Calculations with LDA in SIESTA, carried out for one candidate at a time, are used to find which of 10 crystals of space group P3m1 has a Debye temperature of 210 K within 9 K. The volume per atom of every candidate is known from earlier calculations and is given in the following table.

| candidate | volume per atom (Å³) |
|---|---|
| NaLi5Sb2 | 20.022 |
| NaLi5P2 | 15.426 |
| NaLi5As2 | 16.624 |
| NaLi5Bi2 | 21.383 |
| BeCd2Se3 | 23.309 |
| CdGeSe | 21.790 |
| LiInS2 | 21.763 |
| SiSn | 26.535 |
| Si5Sn | 21.930 |
| ZnCdHgSe3 | 25.376 |

The choice of candidates rests on a trend seen in earlier results for crystals of space group P3m1, where a larger volume per atom mostly comes with a lower Debye temperature. The initial calculation, for NaLi5Sb2, yields 331 K. This is too high, so a crystal with a larger volume per atom is taken next: BeCd2Se3, whose volume per atom is 23.309 Å³. It gives 212 K. This crystal is therefore the one sought, and the search ends.